Starting from 12 films that contain silicon, candidates were calculated one by one with PBE in VASP to find one with a work function of 4.332 eV, within 0.030 eV.

Before the search, the mean nearest-neighbour distance of each candidate was already known from earlier calculations:

```
candidate          crystal structure                    film  mean nearest-neighbour distance (Å)
SrAuSi3(100)                    I4mm                   6.7 Å                                 2.65
CdSiAs2(11-20)                   R3m                   6.2 Å                                 2.43
Zr3Ti2Si10(001)                    –  9 Å, Ti at the surface                                 2.51
CoPdSi2(010)                  P2_1/m                   6.6 Å                                 2.26
Pd2Ir2SiGe(11-20)               P3m1                   8.2 Å                                 2.45
CePtSi2(001)                    Cmcm                   6.4 Å                                 2.57
TaSi2(101)                    I4/mmm                   9.1 Å                                 2.60
TaIrSi2(110)                  Pmn2_1                  10.0 Å                                 2.45
Ni2Ru2SiGe(11-20)               P3m1                   6.2 Å                                 2.43
YCoIrSi2(100)                  I-4m2                   7.9 Å                                 2.45
VCoSi(010)                      Pnma                   5.3 Å                                 2.29
ScNi2Si2(100)                 I4/mmm                   3.8 Å                                 2.31
```

The choice of the next candidate was guided by earlier results for films that contain silicon: in these, a larger mean nearest-neighbour distance was mostly found together with a smaller work function.

The first calculation, for Pd2Ir2SiGe(11-20), gave a work function of 4.821 eV. To bring the value down, a larger mean nearest-neighbour distance was needed. SrAuSi3(100), with a mean nearest-neighbour distance of 2.65 Å, came next and gave 3.917 eV. The straight line through the two latest results met the target at a mean nearest-neighbour distance of about 2.56 Å, and CePtSi2(001), at 2.57 Å, was the nearest candidate left. It gave 3.956 eV. The value fell short of the target, so the search moved to a smaller mean nearest-neighbour distance, taking Zr3Ti2Si10(001) (2.51 Å). It gave 4.601 eV. The search closed without a result. From the values obtained and the rule that guided the choice of candidates, the mean nearest-neighbour distance sought lay between 2.51 Å and 2.57 Å. Of the candidates still untried, none fell between these limits. Among the crystals computed, Zr3Ti2Si10(001) was closest, at 4.601 eV.